The question is at what biaxial strain in the (0001) plane the density of Mo4SeS7 (P3m1) equals 5.47 g/cm³, give or take 0.01 g/cm³. Each run is a PBE+D3(BJ) calculation in GPAW 26.7.0. Only a fixed set of settings can be run here: -1.5, -1, -0.5 and 0 %.

We start at 0 % and get 5.42 g/cm³.

We are too low at the moment. Since stretching a crystal usually lowers its density, -1 % is the sensible next step. It comes out at 5.51 g/cm³.

The linear estimate from the last two runs is about -0.56 %. The closest available setting is -0.5 %, and it gives 5.47 g/cm³.

Good enough. The search is finished.